For FeBi2Se4 (single layer), the biaxial strain in its plane giving a film height of 9.74 Å, within 0.03 Å, was sought. The runs used LDA in VASP 6.6.1. Runs were available for 0, +1.5, +3 and +6 %, and only for these.

Starting at 0 %, the calculation returned 9.89 Å. With the first run at the end of the range and its value too high, only one direction was left to search. The run at +3 % followed and returned 9.57 Å. The straight line through the last two points crossed the target at about +1.4 %. At +1.5 %, the nearest setting, the result was 9.73 Å. The result lay within the tolerance of the target, so no further runs were made.